Here the question is at which pressure the mean nearest-neighbour distance of Na3CuI4 (R-3m) comes to 3.058 Å (within 0.004 Å). Calculations with PBE in VASP 6.6.1 provide the answer. Runs are available at 0, 0.5, 1, 1.5 and 2 GPa and at no other settings.

A first run at 0 GPa returns 3.123 Å. The value so far is too high. Since pressure usually brings the atoms closer together, the next run moved to 1 GPa, which gave 3.079 Å.

A straight line through the last two runs reaches the target at about 1.48 GPa. The nearest available setting is 1.5 GPa, which gives 3.059 Å. The result falls within the tolerance, so this setting is the one we keep.